### CaCuO2 (P4/mmm) with the biaxial strain in the (100) plane varied to match a required density

The exercise asked at which biaxial strain in the (100) plane the density of CaCuO2 (P4/mmm) reached 4.916 g/cm³, within 0.010 g/cm³. Calculations with PBE in SIESTA were used to answer it. The available settings were -4.5, -3, -1.5 and 0 %, and no calculations were made between or beyond them.

At 0 %, the first calculation gave 4.617 g/cm³. The result so far was too low. Since stretching a crystal usually lowers its density, the next run used -1.5 %, which gave 4.716 g/cm³. The linear estimate from the last two runs was about -4.5 %. The closest setting available was -4.5 %, and it gave 4.916 g/cm³. The value was within the tolerance of the target, which ended the search.

Each of the runs above appears in the table below, listed in the order of calculation.

```
strain (%)  density (g/cm³)
0                     4.617
-1.5                  4.716
-4.5                  4.916
```